We are looking for a surface energy of 0.62 J/m², within 0.01 J/m², among 11 films that contain antimony. The surface energy is calculated for one crystal at a time, with PET-OMAD-S+D3(BJ) in UPET 0.3.1.

Here is the mean nearest-neighbour distance of each candidate, taken from earlier calculations.

| candidate | crystal structure | film | mean nearest-neighbour distance (Å) |
|---|---|---|---|
| B3SbAs2(11-20) | P3m1 | 5.2 Å | 2.052 |
| GaInSbAs(11-20) | P3m1 | 10.7 Å | 2.521 |
| Al4SbAsP2(010) | Cm | 8.1 Å | 2.382 |
| Al4SbAs3(010) | Cm | 10.4 Å | 2.452 |
| Al2InSb3(11-20) | P3m1 | 8.8 Å | 2.667 |
| Sb4Te3Se3(010) | C2/m | 8.3 Å | 2.677 |
| AlGa2Sb3(100) | I-4m2 | 4.4 Å | 2.606 |
| In5SbP4(11-20) | R3m | 4.2 Å | 2.521 |
| CdSb(010) | Pbca | 4.1 Å | 2.766 |
| In5SbAs4(11-20) | R3m | 4.4 Å | 2.617 |
| AlSb(110) | zinc blende | 15.2 Å | 2.630 |

This trend holds for films that contain antimony in earlier results: a larger mean nearest-neighbour distance mostly comes with a lower surface energy. It helps us decide which candidate to try. Our first calculation is for Sb4Te3Se3(010), and it gives a surface energy of 0.68 J/m². Since the result exceeds the target, the next candidate has a larger mean nearest-neighbour distance. This is CdSb(010) (2.766 Å), which gives 0.62 J/m². The result is close enough, so the search can stop here with this crystal.